## Target mean nearest-neighbour distance of NbB2 (P6/mmm) and the corresponding biaxial strain in the (11-20) plane

For NbB2 (P6/mmm), the biaxial strain in the (11-20) plane that brings the mean nearest-neighbour distance to 2.012 Å within 0.001 Å was sought through calculations with r2SCAN in the unnamed code. No settings other than -1, 0, +1 and +2 % can be used in the calculations.

The search was begun at 0 %, where 2.009 Å was obtained. The result up to this point was too low. This, together with the fact that stretching a crystal usually moves its atoms apart, led to +2 % being calculated next, and 2.012 Å was obtained. This result is within the tolerance, so the search was concluded.